We're searching for the biaxial strain in the (001) plane that gives Al4Bi2O9 (Pbam) a band gap of 4.648 eV, plus or minus 0.010 eV, by running PBE0@PBE in GPAW at several settings. Just so it's clear, the relaxation of the structures was done earlier, with PBEsol. The set of possible runs is limited to -2, -1, 0, +1 and +2 %.

Starting at 0 %, the result is 4.719 eV. That's too high, but one run doesn't tell us which way to go, so we try -1 % next. It gives 4.650 eV. That meets the target of 4.648 eV within the tolerance. The search took two runs in total.